The task is to bring the lattice parameter a of V3As (Pm-3n) to 4.69 Å, within 0.02 Å, by changing the share of V replaced by Nb. Each run is an r2SCAN calculation in the unnamed plane-wave code. The choice is limited to 0, 33.3, 50, 83.3 and 100 %. A run at a setting in between is not possible.

We start at 50 %. The result is 4.93 Å. This lies above the target. A second run at 100 % shows the direction. It gives 5.12 Å. We moved the wrong way. At 33.3 %, on the other side, we get 4.86 Å. The step helped, but too little. A run further on, at 0 %, gives 4.70 Å. The result lies within the tolerance of the target value. We stop.

The runs are summed up in the table that follows. They appear in the order in which they were made.

```
share replaced (%)	a (Å)
50	4.93
100	5.12
33.3	4.86
0	4.70
```